The aim is to find the pressure at which V2Cu3Ir3 (P-4m2) has a change in volume per atom of -5.1 %, to within 0.2 %. The runs use PBEsol in VASP. The settings available for the runs are 5, 10, 15 and 20 GPa, and no others.

The first run, at 10 GPa, gives -3.6 %.

Too high so far. To learn which way to move, we add a run at 15 GPa, which gives -5.1 %. This meets the target of -5.1 % within the tolerance. The search is complete.